I looked for the strain along [1-100] under uniaxial stress at which MoC (WC type) has a volume per atom of 10.11 Å³, within 0.01 Å³. The runs used PBEsol in VASP 6.6.1. We can only run it at -2, -1, 0, +1 and +2 %.

I began with a run at 0 %. It came out at 10.17 Å³. The value so far is too high. We know that stretching a crystal usually gives it more volume. So I tried -2 % next. It gives 10.06 Å³.

A straight line through the two latest results hits the target near -1.1 %. The nearest setting is -1 %, and there the result was 10.11 Å³. This lies within the tolerance of the target. The search took three runs.